# Bulk modulus across crystals that contain chromium: search for a target value

Candidates come from a set of 13 crystals that contain chromium, and PET-OMat-S calculations in UPET 0.3.1 give the bulk modulus of each in turn until one reaches 132.28 GPa, within 6.00 GPa. From earlier calculations, the volume per atom of every candidate is already known:

```
candidate          volume per atom (Å³)
CrRuB8 (P2/m)                      7.74
Cr3Ru3P2 (Pm)                     12.80
ZrTiCr2Fe2 (Amm2)                 13.68
HfCrN2 (Imm2)                     10.54
TiVCr4C4 (C2/m)                    9.83
TiCrCN (R3m)                       9.40
Cr3GaN (Pm-3m)                    11.21
TiCrWN3 (P-3m1)                    9.55
CrMoB4 (P-6m2)                     8.55
ScCr2 (P6_3/mmc)                  14.86
Ta2CrMoP4 (Pm)                    15.02
ZrCr4Mo3N8 (Cm)                    9.50
Zr2Hf3CrN6 (P2/m)                 11.38
```

Among crystals that contain chromium, a larger volume per atom mostly goes with a lower bulk modulus, according to earlier results. The search uses this to choose among the candidates.

First, we calculate Cr3GaN and obtain 196.45 GPa.

The result lies above the target. We move to a larger volume per atom and take ZrTiCr2Fe2 (13.68 Å³), which yields 145.76 GPa.

A linear estimate from the last two results points to a volume per atom near 14.34 Å³. The closest remaining candidate is ScCr2, at 14.86 Å³, and it yields 130.43 GPa.

The search therefore ends with this crystal as the one sought.